Here the question is which of 11 crystals that contain magnesium gives an effective hole mass of 0.26 mₑ. A deviation of 0.03 mₑ is allowed. The effective hole mass is calculated candidate by candidate, using PBE in GPAW 26.7.0.

For each candidate, the band gap has already been calculated. The values are collected below.

| candidate | band gap (eV) |
|---|---|
| Mg3Te2Se (P-6m2) | 0.5 |
| MgZnCl4 (Cmmm) | 3.3 |
| Mg2ZnAsP (P3m1) | 0.7 |
| Mg3Cd5Te8 (Pm) | 1.1 |
| MgMnSeS (Pmm2) | 0.9 |
| Mg3Zn2Be3S8 (C2/m) | 1.1 |
| MgZnCd6Hg2Te10 (Pm) | 0.3 |
| MgZnGeSnN4 (P1) | 1.2 |
| Mg3Zn4CdTe8 (Pm) | 1.2 |
| Mg4PI5 (P-62m) | 1.2 |
| MgZn2TeSe2 (P3m1) | 0.8 |

For crystals that contain magnesium, earlier results link two properties. When the band gap is larger, the effective hole mass is mostly larger. The search follows this trend. The first calculation is for Mg2ZnAsP. It gives an effective hole mass of 0.18 mₑ. This lies below the target. A larger band gap should help. MgZn2TeSe2 is taken next, with a band gap of 0.8 eV. The result is 0.25 mₑ. MgZn2TeSe2 reaches 0.25 mₑ, close enough to 0.26 mₑ. It took two runs to find it.